This search concerns YB2 (P6/mmm): which biaxial strain in the (0001) plane gives a maximum zone-centre phonon frequency without LO shift of 549.2 cm⁻¹, within 4.0 cm⁻¹? Each run is a PET-MAD-S 1.6 calculation in UPET. Only the settings -2, -1, 0, +1 and +2 % are available, so the search is limited to these values.

At 0 %, the first result is 583.6 cm⁻¹. Since the value is too high and one run cannot tell the direction, we also run at +2 %. The result is 547.8 cm⁻¹. That is within the tolerance, and the search ends after two runs. If exactly 549.2 cm⁻¹ were needed, interpolation between the runs points to about +1.92 %.